Calculations with MACE-MPA-0 in MACE 0.3.16 are used to establish the biaxial strain in the (001) plane that gives La3Ni2B2N3 (I4/mmm) a density of 6.874 g/cm³, to within 0.020 g/cm³. Only the settings -2.4, -1.2, 0, +1.2 and +2.4 % can be used for runs.

The first run, at 0 %, gives 6.956 g/cm³. Because stretching a crystal usually lowers its density, a value that is too high indicates on which side the search should continue. Accordingly, +2.4 % is tried next, and 6.769 g/cm³ is obtained. From a straight line through the two latest points, the target is expected at about +1.1 %. A run at +1.2 %, the nearest possible setting, gives 6.863 g/cm³. Agreement with the target within the tolerance is reached, and the search is closed, three runs having been made.

The calculations referred to above are collected in the table that follows, listed in sequence.

\begin{tabular}{lr}
\hline
strain (\%) & density (g/cm³) \\
\hline
0 & 6.956 \\
2.4 & 6.769 \\
1.2 & 6.863 \\
\hline
\end{tabular}